The lattice parameter c of AlBN2 (Pmm2) depends on the pressure. We look for the pressure at which it equals 4.9882 Å, within 0.0005 Å. All runs use r2SCAN+rVV10 in VASP. Only the settings 0, 2, 4, 6 and 8 GPa are available for the calculations.

We begin at 0 GPa. The result is 4.9896 Å.

Physics helps here: pressure usually shortens the lattice parameters. The current value is too high. So we move to 4 GPa. Its result is 4.9841 Å.

The target lies between the results at 0 GPa and 4 GPa. So we try 2 GPa, which lies between them. It gives 4.9869 Å.

No available setting meets the tolerance. The target 4.9882 Å falls between the results for 0 GPa and 2 GPa, which are neighbours. We report 2 GPa as the closest, giving 4.9869 Å. Linear interpolation puts the target near 1.0 GPa.

The table below lists all runs described above. They appear in the order in which they were made.

```
pressure (GPa)   c (Å)
0               4.9896
4               4.9841
2               4.9869
```